Which thickness of a film with (101) faces gives FeNi (P4/mmm) a surface energy of 1.877 J/m², within 0.020 J/m²? Runs with MACE-MPA-0 in MACE settle this. The available settings are 4.1, 8.2, 12.3 and 16.5 Å. Runs cannot be performed anywhere else.

Run 1 at 8.2 Å: 2.259 J/m².

The value is above the target. With a single run the direction is unknown, so we try 12.3 Å, which gives 2.266 J/m².

Wrong direction. The next run is on the other side, at 4.1 Å, and gives 1.872 J/m².

This is within the tolerance of the target, so the search ends here.